We look for the biaxial strain in the (010) plane that brings the mean nearest-neighbour distance of GaInSbAs (Cm) to 2.6531 Å, within 0.0020 Å, using PET-OMat-S calculations in UPET. Only the settings 0, +1, +2 and +3 % are available for calculation.

The search opens at 0 % with a result of 2.6145 Å.

The current value is too low. It is known that stretching a crystal usually moves its atoms apart, so the search shifts to +1 % and finds 2.6266 Å.

A linear estimate from the last two results points to about +3.2 %. We run the closest setting, +3 %, and get 2.6519 Å.

The value of 2.6519 Å at +3 % meets the target, so we stop here, after three runs.